## Search over strain along [11-20] under uniaxial stress for a target density of Pb6Te5Se (P-3m1)

The aim was to find the strain along [11-20] under uniaxial stress that brings the density of Pb6Te5Se (P-3m1) to 8.05 g/cm³, within 0.01 g/cm³. I calculated it with r2SCAN in VASP 6.6.1. The answer has to come from runs at -2, -1, 0, +1 and +2 %, as I cannot run at any other setting.

The first run, at 0 %, gives 7.99 g/cm³. So far the value is too low. Since stretching a crystal usually lowers its density, I moved to -2 %, which gives 8.05 g/cm³. This is within the tolerance, so I ended the search here.